The question is which strain along [010] under uniaxial stress brings the Fermi velocity of TiPtSi2 (Pmmm) to 4.65 ×10⁵ m/s within 0.02 ×10⁵ m/s. It is answered by runs with BLYP in Quantum ESPRESSO. Before these calculations, all crystal structures had been relaxed with r2SCAN. The available settings are limited to -3, -2, -1 and 0 %.

The first run, at 0 %, gives 4.56 ×10⁵ m/s. The first run used a setting at one end of the range. Its value was too low. Only settings on one side remain. The next run uses −1 %. It gives 4.65 ×10⁵ m/s. This meets the target of 4.65 ×10⁵ m/s. The search took two runs.